Finding the share of Y replaced by Lu that gives Y2O3 (P-3m1) a chosen volume per atom

At what share of Y replaced by Lu does the volume per atom of Y2O3 (P-3m1) reach 12.52 Å³, within 0.04 Å³? Calculations with PBEsol in the unnamed code answer this. Only a limited set of settings is available. It consists of 0, 25, 50, 75 and 100 %.

At 25 %, the first run gives 13.06 Å³. Too high, then. With one run, the direction is not yet clear. We try 75 % next and get 12.69 Å³. Next comes a linear estimate. The last two runs point to about 98 %. At 100 %, the closest setting, the result is 12.50 Å³. Close enough. The target of 12.52 Å³ is reached, and the search ends after three runs.